What biaxial strain in the (11-20) plane gives CoIr (R-3m) a maximum atomic spin moment of 1.333 μB, within 0.006 μB? PBEsol calculations in VASP provide the answer. The choice is limited to -2.4, -1.6, -0.8 and 0 %, since runs are possible only there.

The first result, at 0 %, is 1.449 μB. At the first setting, which lies at one end of those available, the value is too high. It follows that the next candidate is -1.6 %. This run gives 1.374 μB. Through the last two results, a straight line meets the target at about -2.47 %, so the next run is at -2.4 %. It gives 1.332 μB. This meets the target of 1.333 μB within the tolerance after three runs.